## Finding the biaxial strain in the (001) plane that gives Al2Ga3InN6 (Cm) a desired minimum direct gap

We next determine the biaxial strain in the (001) plane that gives Al2Ga3InN6 (Cm) a minimum direct gap of 2.040 eV, within 0.008 eV, through a series of LDA calculations in Quantum ESPRESSO 7.5. Runs are available at -3, -1.5, 0, +1.5 and +3 % and at no other settings.

Our first calculation was done at 0 %. It yields 2.001 eV. The value lies below the target. With only one point we cannot tell the direction, so we tried -3 % next and obtained 2.062 eV.

From a straight line through the last pair of results, the target should be reached near -1.9 %. The nearest setting available to us is -1.5 %, and it yields 2.041 eV. This is within the tolerance of the target value, so the search ends here after three runs.